At which strain along [001] under uniaxial stress does the minimum direct gap of SnO2 (rutile) come to 0.389 eV, within 0.007 eV? This question is answered here with AM05 calculations in SIESTA. Only the settings -1, -0.5, 0, +0.5 and +1 % were available for the runs.

A first run was made at −0.5 % and gave 0.350 eV. The result is below the target, but with only one run it is not clear in which direction to change the setting, so I ran a second calculation at +0.5 %, giving 0.279 eV.

According to a straight line through the last two points, the target lies at about −1.05 %. The nearest setting that can be used is −1 %, which gives 0.384 eV. This meets the target of 0.389 eV within the tolerance, which brought the search to an end.

Every run described in this section appears in the table below, ordered from first to last.

| strain (%) | minimum direct gap (eV) |
|---|---|
| −0.5 | 0.350 |
| 0.5 | 0.279 |
| −1 | 0.384 |